The goal is to find, among 13 crystals that contain nickel, one with a formation energy of -0.64 eV/atom to within 0.08 eV/atom. We compute the formation energy candidate by candidate, using PBEsol in the unnamed code. So we start from what earlier calculations give for the mean nearest-neighbour distance of each candidate:

| candidate | structure | mean nearest-neighbour distance (Å) |
|---|---|---|
| AlGaNi4Re2 | C2/m | 2.4952 |
| In2CoNi | P4/mmm | 2.6745 |
| Sr2NiTeO6 | I4/m | 2.0737 |
| TiZn2Ni2SiO8 | Imm2 | 1.8278 |
| VNi3Si4 | Pm | 2.3275 |
| Hf2NiPtGe2 | P-4m2 | 2.5682 |
| NiAg2PtRu4 | P4/mmm | 2.6316 |
| Ni3Au3Sn2 | R-3m | 2.5819 |
| TiFeNiO5 | Amm2 | 1.8660 |
| Co3Ni3Pd | R3m | 2.4424 |
| Ni6PtIrSi8 | Pm | 2.2935 |
| Ni5GeAs | P4/mmm | 2.3679 |
| ZnNi | CsCl type | 2.4610 |

Going by earlier results for crystals that contain nickel, those whose mean nearest-neighbour distance is larger mostly have a formation energy that is higher. That steers the next pick. Starting with Sr2NiTeO6, we get a formation energy of -1.90 eV/atom. This undershoots. The search turns to AlGaNi4Re2, whose mean nearest-neighbour distance is larger at 2.4952 Å. The result is -0.02 eV/atom. If the change between the last two results were linear, the target would sit at a mean nearest-neighbour distance of about 2.3562 Å. Among those left, Ni5GeAs is closest at 2.3679 Å. It gives -0.30 eV/atom. Drawing a straight line through these two points, the target falls near a mean nearest-neighbour distance of 2.2133 Å. Closest among the remaining crystals is Ni6PtIrSi8 (2.2935 Å), which gives -0.62 eV/atom. This is the crystal that meets -0.64 eV/atom, and we stop.